**A survey of crystals with the rock-salt structure for a prescribed Fermi velocity**

The aim here is to identify, among 10 crystals with the rock-salt structure, a crystal whose Fermi velocity equals 8.9 ×10⁵ m/s within 0.2 ×10⁵ m/s. Candidates are calculated one after another with LDA in CP2K 2026.2.

For each candidate, the mean atomic mass is already available and is listed below.

| candidate | mean atomic mass (u) |
|---|---|
| AlSb | 74 |
| VC | 31 |
| CuS | 48 |
| VN | 32 |
| ZrO | 54 |
| CuTe | 96 |
| HgO | 108 |
| GaAs | 72 |
| BiSe | 144 |
| MnAs | 65 |

For crystals with the rock-salt structure, earlier results suggest that a higher mean atomic mass usually accompanies a higher Fermi velocity, and the candidates are chosen with this in mind.

1. The first candidate is CuS, for which the Fermi velocity comes out as 8.2 ×10⁵ m/s.
2. The result lies below the target. A candidate with a higher mean atomic mass is therefore selected, namely ZrO, at 54 u, and its calculation yields 8.4 ×10⁵ m/s.
3. To raise the result, the search moves to a higher mean atomic mass, selecting MnAs (65 u). The value obtained is 6.7 ×10⁵ m/s.
4. The outcome for MnAs runs against the guiding tendency and takes the value further from the target. The mean atomic mass is therefore an imperfect guide, and the search goes on. Since the value falls short of the target, the next candidate should have a higher mean atomic mass. The choice falls on CuTe (96 u), which gives 9.7 ×10⁵ m/s.
5. To lower the result, the search moves to a lower mean atomic mass, selecting AlSb (74 u). The value obtained is 9.0 ×10⁵ m/s.

Accordingly, this is the crystal that was looked for, and no further candidates need be examined.